# Share of Si replaced by Ge as a means to set the lattice parameter a of Si5SnC6 (Cm)

The aim here is to find the share of Si replaced by Ge that gives Si5SnC6 (Cm) a lattice parameter a of 16.49 Å, within 0.03 Å. All runs use r2SCAN, in GPAW. The calculations cover only the settings 0, 20, 60, 80 and 100 %.

At 20 %, the first run gives 16.60 Å.

The value is too high. The direction is not yet known. A second run at 80 % gives 16.99 Å.

By a linear estimate from the last two runs, the target lies at about 3 %. The next run is at 0 %, the closest setting. It gives 16.47 Å.

This lies close enough to the target of 16.49 Å. The search stops after three runs.

For reference, the runs are listed below in the order in which they were made.

```
share replaced (%),a (Å)
20,16.60
80,16.99
0,16.47
```